**Choice of pressure for a required volume per atom in NbAsP (Cm)**

We need the pressure that brings the volume per atom of NbAsP (Cm) to 17.2 Å³, within 0.1 Å³. Runs are made with PET-MAD-S 1.6 in UPET. Runs are possible at 0, 4, 8 and 12 GPa only.

First run, at 8 GPa: 16.2 Å³.

It is known that pressure lowers the volume per atom. The value is too low, so 0 GPa is the next setting. It gives 17.2 Å³.

This falls within the tolerance, and the search is done.